Share of Pd replaced by Ag needed for a chosen bulk modulus in MgPdSb (half-Heusler)

The bulk modulus of MgPdSb (half-Heusler) should come to 66.5 GPa, give or take 0.8 GPa. We vary the share of Pd replaced by Ag and compute the bulk modulus with PET-OMAD-S in UPET. Calculations exist for 0, 25, 50, 75 and 100 % and for no other settings.

We start at 100 %. The result is 61.9 GPa.

The first run used an end setting and gave a value that was too low. Only settings on one side remain. The next is 75 %, which gives 66.5 GPa. That is close enough to 66.5 GPa. The search stops after two runs.